Crystals of four elements: picking a crystal by its longitudinal speed of sound

The task is to find, among 12 crystals of four elements, one with a longitudinal speed of sound of 5.177 km/s, to within 0.100 km/s. Each candidate needs its own N12 calculation in VASP. The table below lists the volume per atom of each candidate, taken from earlier calculations.

```
candidate   structure  volume per atom (Å³)
LiIn3P2Te2      P-4m2                 28.35
AlCd2AgSe4      I-42m                 26.30
LiAlCd2Se4      I-42m                 25.57
Mg2ZnCdO4        R-3m                 10.15
Mg2InAgSe4      I-42m                 26.63
In3AuP2Te2      P-4m2                 28.74
Sr2ZnBiP       P2_1/m                 30.20
LiGa2AgSe4        I-4                 23.84
AlCd2AuSe4      I-42m                 26.13
BaSrTi2O6         R3m                 12.26
Ca2InAgSe4      I-42m                 30.96
In3AgP2Te2      P-4m2                 28.87
```

Earlier results for crystals of four elements show that a larger volume per atom mostly goes with a lower longitudinal speed of sound. We use this to choose the next candidate.

Mg2ZnCdO4 comes first, with a longitudinal speed of sound of 6.726 km/s.

That is too high, so the next candidate has a larger volume per atom: LiGa2AgSe4, with 23.84 Å³. It gives 3.778 km/s.

The value is too low. Next is BaSrTi2O6, whose volume per atom of 12.26 Å³ is smaller, and the result is 5.931 km/s.

After three runs, the search stops. The results and the search rule put the volume per atom of the wanted crystal between 12.26 Å³ and 23.84 Å³. No untried candidate falls in this window, so the search returns no crystal. Of all results, BaSrTi2O6 comes closest, with 5.931 km/s.